The target is a volume per atom of 11.33 Å³ for CuF2 (P4_2/mnm), with a tolerance of 0.02 Å³. The setting varied is biaxial strain in the (001) plane. Each run is a PBEsol calculation in the unnamed code. The settings that can be computed are -2.4, -1.2, 0, +1.2 and +2.4 %.

Starting at −2.4 % gives a value of 10.98 Å³. The last result was too low. The choice of the next setting follows from the fact that stretching a crystal usually gives it more volume. That setting is −1.2 %. It yields 11.08 Å³. Not far enough yet. The next setting is 0 %, further in the same direction. It gives 11.20 Å³. By a straight line through the last two results, the target lies at about +1.3 %. +1.2 % is the nearest setting that can be used. It gives 11.32 Å³. This is within the tolerance of the target. The search ends.